**Adjustment of thickness of a film with (0001) faces to reach a chosen mean nearest-neighbour distance for Ti (hcp)**

At which thickness of a film with (0001) faces the mean nearest-neighbour distance of Ti (hcp) reaches 2.910 Å, within 0.001 Å, is determined below by a series of MEAM calculations in LAMMPS. The available runs are restricted to the settings 4.6, 6.9, 9.2 and 11.5 Å.

The initial run is made at 11.5 Å and gives 2.901 Å. Because the initial run was made at the extreme setting and its value was too low, the search could continue in one direction only. At 6.9 Å the value is 2.909 Å. The value is within the tolerance of the target, so the search stops here, after two runs in total.